We search 17 crystals that contain aluminium for an effective electron mass of 0.289 mₑ, within 0.030 mₑ. Candidates are calculated one by one with PW91 in SIESTA 5.4.2.

The minimum direct gap of every candidate is known from earlier calculations. The table lists them.

```
candidate           minimum direct gap (eV)
ZnAlTlO4 (R3m)                         0.93
Al4In2As5P (Cm)                        1.11
AlGaInN3 (P3m1)                        0.73
AlInAs2 (R3m)                          0.34
Sr2TaAlO6 (P4/mmm)                     1.66
ZrAl2PbO6 (P4/mmm)                     2.60
Al3Sb2As (I-4m2)                       0.93
AlInO3 (R3c)                           2.18
Al3GaO6 (Cm)                           3.74
AlBN2 (Cm)                             2.77
LaAlBi2O6 (R3)                         2.75
LiHf2AlO6 (Pmm2)                       2.63
GaAl3N4 (P3m1)                         3.23
LiZnAlF6 (P312)                        5.97
CaZrAl2O6 (P4/mmm)                     2.39
AlInO3 (R3m)                           2.11
ScZnAlO4 (R3m)                         3.31
```

Earlier results on crystals that contain aluminium show minimum direct gap and effective electron mass rising together in most cases. So a larger minimum direct gap points to a larger effective electron mass.

First comes ZrAl2PbO6, with a result of 0.706 mₑ.

This lies above the target. We move to a smaller minimum direct gap and pick AlGaInN3 (0.73 eV). It gives 0.119 mₑ.

A linear estimate from the last two points gives a minimum direct gap of about 1.27 eV. Of those left, Al4In2As5P comes nearest, with 1.11 eV. It gives 0.085 mₑ.

The result for Al4In2As5P moved away from the target, against the rule of thumb. So minimum direct gap is not all that counts. The search goes on. Since the value is too low, the next candidate has a larger minimum direct gap. That is AlInO3 (R3m), with 2.11 eV. Its result is 0.247 mₑ.

Assuming a straight line through the last two results, the target lies at a minimum direct gap of about 2.37 eV. We pick CaZrAl2O6, whose minimum direct gap of 2.39 eV is closest, and get 0.621 mₑ.

We need to come down, so we choose AlInO3 (R3c), whose minimum direct gap is smaller, at 2.18 eV. This gives 0.273 mₑ.

So this crystal is the one. The search took six runs.